Exercise: screening crystals of four elements for a chosen volume per atom

Which of 12 crystals of four elements has a volume per atom of 15.09 Å³, within 0.60 Å³? I calculate the volume per atom with SevenNet-l3i5 in SevenNet 0.13.0, one candidate at a time.

I list the known mean atomic mass for each candidate here.

| candidate | structure | mean atomic mass (u) |
|---|---|---|
| Al2TlAgF8 | I4/mmm | 43.18 |
| Ba3SrZr2O8 | Amm2 | 57.86 |
| SrZrAl2O6 | I-42m | 32.88 |
| Sr2ZrPbO6 | Pmm2 | 56.97 |
| LiIn3P2Te2 | P-4m2 | 83.57 |
| LaYSc2O6 | Cm | 41.37 |
| MgCd3Se2S2 | R3m | 72.95 |
| Ba3ZrNb2O9 | P4/mmm | 55.53 |
| LaLuY2O6 | Pm | 58.77 |
| Al2WMoN4 | P3m1 | 48.72 |
| FeRuSiP | Pm | 53.99 |
| CaZrNi2Sb2 | R3m | 82.03 |

Among crystals of four elements, earlier results show that a higher mean atomic mass mostly comes with a larger volume per atom. So I use the mean atomic mass to decide which candidate to try.

I start with MgCd3Se2S2. The calculation gives 27.23 Å³. I need a lower value, so I go to a crystal with a lower mean atomic mass. For Al2TlAgF8, with 43.18 u, I get 14.08 Å³. I draw a straight line through the last two points and read off a mean atomic mass of about 45.47 u. Among those left, Al2WMoN4 (48.72 u) is nearest, and I get 11.50 Å³. Against the rule of thumb, Al2WMoN4 takes me further from the target. The mean atomic mass alone does not decide the result, and I go on. Since the value is too low, I move to Ba3SrZr2O8, whose mean atomic mass is higher at 57.86 u. The result is 17.17 Å³. The last two results, joined by a straight line, point to a mean atomic mass of about 54.51 u. I pick FeRuSiP, the nearest remaining candidate with 53.99 u, which gives 12.51 Å³. From a linear estimate through the last two results, I expect the target near a mean atomic mass of 56.13 u. The closest remaining candidate is Ba3ZrNb2O9, at 55.53 u. It yields 14.70 Å³. That fits 15.09 Å³ within the tolerance, and the search ends after six runs.